We search for the pressure that brings the electronic permittivity of Cs2PbO3 (Cmc2_1) to 4.116 ± 0.007. All runs use PBEsol in Quantum ESPRESSO. The choice of setting is limited to 0, 1, 2 and 4 GPa.

The search begins at 0 GPa, which gives 4.076. The first run used a setting at one end of the range. Its result was too low. Only settings on one side remain, so the next run uses 2 GPa. It gives 4.149.

A linear estimate from the last two runs puts the target near 1.1 GPa. We run at 1 GPa, the closest setting, and get 4.113. This lies within the tolerance. The search stops here, after three runs.